Target: a band gap of 3.611 eV for MgTe (wurtzite), within 0.010 eV. The setting varied is biaxial strain in the (0001) plane, and each run uses G0W0@PBE in VASP. Each structure had first been relaxed with PBE. No settings other than -1, 0, +1 and +2 % are available for calculation.

Starting at +2 % gives 3.311 eV.

Too low at the first, end-of-range setting. That leaves settings on one side only. The next, 0 %, gives 3.556 eV.

The direction is right, the step too small. A run further on, at -1 %, yields 3.609 eV.

This is within the tolerance, so the search ends.

All runs described above are listed below in the order in which they were carried out.

| strain (%) | band gap (eV) |
|---|---|
| 2 | 3.311 |
| 0 | 3.556 |
| -1 | 3.609 |